This protocol describes a search through 11 point defects in crystals that contain zinc for a defect formation energy of 17.03 eV, within 0.20 eV. The candidates are calculated one by one with VASP at the r2SCAN level. The table below lists the outward shift of the neighbours of each candidate, known from earlier calculations.

| candidate | crystal structure | defect | mean outward shift of neighbours (Å) |
|---|---|---|---|
| Zn4GeSnO8 | F-43m | Zn vacancy, cell of 27 atoms | 0.1 |
| MgZnCd2O4 | Pm | Zn-on-Cd antisite (site 2 of 2), cell of 32 atoms | −0.2 |
| MgZn2Cd3O6 | P3m1 | Cd vacancy (site 3 of 3), cell of 35 atoms | 0.0 |
| ZrZn | CsCl type | Zr vacancy, cell of 31 atoms | −0.1 |
| Mg3Zn5S8 | Pm | Mg vacancy (site 3 of 3), cell of 31 atoms | 0.1 |
| MgZn3O4 | Pmm2 | Zn vacancy (site 2 of 2), cell of 31 atoms | 0.2 |
| ZnCd3S4 | P-43m | Cd vacancy, cell of 31 atoms | −0.1 |
| Ba2ZnMoO6 | Fm-3m | Mo vacancy, cell of 39 atoms | 0.3 |
| MgZnSe2 | P3m1 | Zn vacancy (site 3 of 3), cell of 35 atoms | 0.0 |
| Mg2ZnO3 | P2/m | O vacancy (site 4 of 4), cell of 47 atoms | 0.0 |
| ZnGeAs2 | I-42d | As vacancy, cell of 31 atoms | 0.0 |

Among point defects in crystals that contain zinc, a larger outward shift of the neighbours mostly goes with a higher defect formation energy, as earlier results show. We use this to choose which candidate to calculate.

1. We begin with the Zn vacancy in MgZnSe2. Result: 4.10 eV.
2. That is too low, so a crystal with a larger outward shift of the neighbours is next: the Mo vacancy in Ba2ZnMoO6, with an outward shift of the neighbours of 0.3 Å. It gives 16.93 eV.

The search is complete: this is the crystal we were after, found after two runs.